**Locating the biaxial strain in the (001) plane at which Pd3Sn (Cu3Au type) reaches a set density**

Using UPET with PET-OMat-S, we vary the biaxial strain in the (001) plane for Pd3Sn (Cu3Au type) until its density comes to 11.13 g/cm³, within 0.02 g/cm³. The setting can take the values -3, -2, -1 and 0 %, and runs at intermediate settings are not possible.

The first run, at 0 %, gives 11.04 g/cm³.

The value so far is too low. Since stretching a crystal usually lowers its density, the next run moves to -2 %. It gives 11.23 g/cm³.

From the last two runs, a linear estimate gives -0.9 %. At -1 %, the closest available setting, the result is 11.13 g/cm³.

That meets the target of 11.13 g/cm³ within the tolerance. The search ends after three runs.